We search for the biaxial strain in the (001) plane at which the density of ZrHf6N7 (C2/m) reaches 12.653 g/cm³ within 0.020 g/cm³, computing each run with PBE in CP2K. The setup permits runs at 0, +0.8, +1.6 and +2.4 %. No intermediate or further settings enter the calculation.

At +1.6 %, the first calculation yields 12.524 g/cm³. The current value is too low. Since stretching a crystal usually lowers its density, the search moves to +0.8 %, which gives 12.659 g/cm³. This lies within the tolerance, and the search ends after two runs. Exactly 12.653 g/cm³ would follow at about +0.836 %, by interpolation between the runs.